At what share of Al replaced by Ga does the lattice parameter b of Al5InAs5P (Cm) reach 4.0415 Å, within 0.0006 Å? This is determined by calculations with PBEsol in VASP. Calculations are possible at 0, 40, 60, 80 and 100 % and at no other settings.

A first run is made at 80 %. It gives 4.0349 Å.

This is too low. One run does not show which direction to take, so a second run is made at 40 %. It gives 4.0414 Å.

The target is 4.0415 Å, and this result falls within the tolerance. The search ends after two runs.